Of 15 crystals of 5 elements, one is sought whose formation energy is -3.196 eV/atom, within 0.080 eV/atom. Runs use PBEsol in VASP 6.6.1, one candidate after another.

Each candidate has a known mean nearest-neighbour distance from earlier calculations. They are as follows.

| candidate | structure | mean nearest-neighbour distance (Å) |
|---|---|---|
| Li2Ta3NbIn2N8 | C222 | 2.149 |
| Y4Sc2GaInN8 | Cm | 2.267 |
| CoPdPt2Si2Ge2 | I4mm | 2.413 |
| Hf4Ti2SiGeO16 | P-4m2 | 1.802 |
| ZrHfCo3NiSi4 | P2 | 2.345 |
| Y3AlGa3InN8 | C222 | 2.066 |
| TiV3CoPd3Si4 | Pm | 2.387 |
| BaSrNbPbO6 | Pmmm | 2.196 |
| SrCaZrPtO6 | Pmmm | 2.152 |
| HfSiGeSnO8 | Imm2 | 1.865 |
| MgZn3Si2Ge2N8 | P1 | 1.846 |
| Al6Ga4In2As3P9 | P1 | 2.385 |
| Cs2InAgBr2Cl4 | I4/mmm | 2.811 |
| Zn4In2CuAgSe8 | Amm2 | 2.460 |
| AlGaInSb2As | C2 | 2.570 |

Earlier results for crystals of 5 elements show that those with a larger mean nearest-neighbour distance mostly have a higher formation energy. This guides the choice here, though the rule is drawn from crystals of 5 elements only.

For Cs2InAgBr2Cl4, the first candidate, the formation energy is -1.385 eV/atom.

That is too high, so next comes a crystal with a smaller mean nearest-neighbour distance: BaSrNbPbO6, at 2.196 Å. It gives -2.445 eV/atom.

Above the target, so the search moves to a smaller mean nearest-neighbour distance. Y3AlGa3InN8, with 2.066 Å, gives -0.818 eV/atom.

For Y3AlGa3InN8, the result moved away from the target rather than towards it. Mean nearest-neighbour distance is therefore not the whole story. The search continues. Since the value is too high, Hf4Ti2SiGeO16 is chosen for its smaller mean nearest-neighbour distance of 1.802 Å. Its result is -3.159 eV/atom.

This is the crystal that was looked for, so the search ends here.